Finding the pressure that gives ZrHf (Cmmm) the wanted lattice parameter b

Task: find the pressure at which the lattice parameter b of ZrHf (Cmmm) reaches 5.227 Å, within 0.004 Å. Each trial is a PBE calculation in GPAW. Runs can only be set up at the following settings: 0, 1.5, 3 and 4.5 GPa.

The first run, at 1.5 GPa, gives 5.279 Å.

So far the result is too high, and it is known that pressure usually shortens the lattice parameters. The search therefore continues with 4.5 GPa and obtains 5.229 Å.

Since this is within the tolerance, no further runs are needed. In total the search took two runs.